Calculations with PBEsol in Quantum ESPRESSO locate the pressure at which the lattice parameter c of Re (hcp) comes to 4.423 Å, accepting a deviation of 0.001 Å. We compute this quantity only at 0, 2, 4, 6 and 8 GPa.

At 0 GPa, the calculation yields 4.445 Å.

With the current value too high, we turn to 4 GPa, because pressure usually shortens the lattice parameters. This run yields 4.430 Å.

From a linear estimate, the target lies at about 5.9 GPa. The nearest setting we can use is 6 GPa, and it yields 4.423 Å.

This run satisfies the tolerance and completes the search.

The complete set of runs, in the order we ran them, is as follows.

| pressure (GPa) | c (Å) |
|---|---|
| 0 | 4.445 |
| 4 | 4.430 |
| 6 | 4.423 |